Pressure as a handle on the elastic constant C33 of LiCoO2 (R-3m)

The goal is an elastic constant C33 of 276.0 GPa, within 4.0 GPa, for LiCoO2 (R-3m). The setting to adjust is the pressure, and each run uses PBEsol in VASP 6.6.1. For this exercise, the available settings are limited to 0, 5, 10 and 15 GPa.

The search begins at 0 GPa, which gives 225.7 GPa.

Since the starting setting was an extreme one and its result came out too low, the search can only move in one direction. Trying 10 GPa gives 274.6 GPa. That is close enough to 276.0 GPa to lie within the tolerance, so the search stops after two runs.